Problem: which of 14 crystals of space group R-3m has a maximum zone-centre phonon frequency without LO shift of 365 cm⁻¹, to within 20 cm⁻¹? We calculate the maximum zone-centre phonon frequency without LO shift with SevenNet-l3i5 in SevenNet, one candidate at a time.

Previous calculations have already given the bulk modulus of all candidates, summarised below.

```
candidate     bulk modulus (GPa)
Mg4ZnO5                      145
AlAgTe2                       49
Mg2ScGa3O8                   152
Al4InN5                      259
Cs2Pb3Bi                      24
LiAu3O2                       63
NbCrN2                       225
Al4NiRu                       96
Al4Co                         98
Cs2LiLuCl6                    17
Al4CoAg                      102
Mn2Ni4AuSi                   149
Co2Ni2RuSi10                 170
Cu3AuO2                       80
```

Previous results for crystals of space group R-3m indicate that the maximum zone-centre phonon frequency without LO shift is mostly higher when the bulk modulus is higher. That helps us choose among the candidates.

Starting with Cs2Pb3Bi, we find a maximum zone-centre phonon frequency without LO shift of 60 cm⁻¹. The result is below target, so Al4CoAg, with a higher bulk modulus of 102 GPa, is next. It gives 397 cm⁻¹. The linear estimate through the last two points is a bulk modulus of about 95 GPa. We calculate Al4NiRu, whose bulk modulus of 96 GPa is closest, and get 269 cm⁻¹. With the value too low, the next choice is Al4Co, which has a higher bulk modulus of 98 GPa and gives 366 cm⁻¹. The answer is Al4Co: its result, 366 cm⁻¹, meets the target. In total, four runs were needed.